**Finding the biaxial strain in the (001) plane that gives TiW4 (Fmmm) a chosen density**

Here the biaxial strain in the (001) plane serves as the setting to be tuned. The goal is a density of 16.16 g/cm³ for TiW4 (Fmmm), within 0.03 g/cm³, as calculated with PBE in SIESTA 5.4.2. The search is restricted to -1.6, -0.8, 0, +0.8 and +1.6 %, since runs are possible at these settings alone.

A first calculation is made at 0 %. It yields 16.01 g/cm³. The last result was too low. The correction follows from the fact that stretching a crystal usually lowers its density. The next run was made at -1.6 %. This gave 16.31 g/cm³. A linear estimate from the last two results points to about -0.80 %. The run at -0.8 %, the closest available setting, gives 16.16 g/cm³. The result meets the target of 16.16 g/cm³ within the tolerance. No further run is needed, and the search ends after three runs.